A target ionisation energy among films with (010) faces

The question is which of 12 films with (010) faces has an ionisation energy of 7.5 eV, within 0.1 eV. The ionisation energy is calculated with PBE in CP2K, one candidate at a time. The input structures had been relaxed with PBEsol.

Earlier calculations give the band gap for every candidate. They are listed here.

```
candidate       crystal structure    film  band gap (eV)
BaSeO3(010)                P2_1/m   5.6 Å            4.4
PdS2(010)                    Pbca   5.6 Å            0.7
NaBiS2(010)                  Fdd2  11.6 Å            0.9
Al2GaSb3(010)                  Cm  19.6 Å            0.6
HfTiO4(010)                P2_1/m   3.8 Å            4.2
Ge5Te3S2(010)                  Cm   4.0 Å            1.4
Ge4TeSeS2(010)                 Cm   7.9 Å            0.8
ZrHfS4(010)                P2_1/m   7.5 Å            1.2
AlGa2N3(010)                 Imm2  14.2 Å            2.1
Mg2SnO4(010)                 Pbam   4.9 Å            2.8
AlBN2(010)                 Pmc2_1  20.1 Å            2.0
CuAgSnSe3(010)                 Cm   4.1 Å            0.6
```

Among films with (010) faces, a larger band gap usually goes with a higher ionisation energy. The search uses this to pick the next candidate.

1. First, Al2GaSb3(010) is calculated. It gives 4.6 eV.
2. This is too low. So a crystal with a larger band gap is next: HfTiO4(010), with 4.2 eV. It gives 7.6 eV.

The result is within the tolerance of the target. This crystal is the answer, found after two runs.